For Mo3Sb7 (Im-3m), the pressure is varied until the change in volume per atom reaches -1.8 %, within 0.1 %. Each value comes from PBE in Quantum ESPRESSO. The calculations can be run at 1, 2, 3 and 4 GPa and at no other settings.

The first run, at 1 GPa, gives -0.9 %. 3 GPa is tried next and gives -2.6 %. It was the only direction left, because the first run used an extreme setting and its value was too high. A straight line through the last two runs reaches the target at about 2.1 GPa. The nearest available setting is 2 GPa, which gives -1.8 %. This is within the tolerance, so the search ends.